Calculations with PBEsol in GPAW 26.7.0 were performed for one candidate at a time, to identify which of 9 crystals of space group P4mm has a density of states near the Fermi level of 0.38 states/eV per atom within 0.01 states/eV per atom. The volume per atom of each candidate, taken from earlier calculations, is listed below.

| candidate | volume per atom (Å³) |
|---|---|
| MnFeNiPd | 12.553 |
| HfTiCu3 | 14.395 |
| ZnAlGe | 17.399 |
| PtRhMo2 | 14.802 |
| TiAlCoRh | 13.033 |
| Ti3Ta2CuRu4 | 14.598 |
| NbAlCoRu | 13.640 |
| Cu2PtRh | 12.986 |
| ZnAlIn | 19.714 |

For crystals of space group P4mm, earlier results indicate that the density of states near the Fermi level tends to be lower when the volume per atom is larger. This was used to select the next candidate. First, NbAlCoRu was calculated. The result is 0.72 states/eV per atom. This is above the target, so a crystal with a larger volume per atom was chosen next: ZnAlGe, whose volume per atom is 17.399 Å³. It gives 0.38 states/eV per atom. With this result within the tolerance, the search is complete. It required two runs.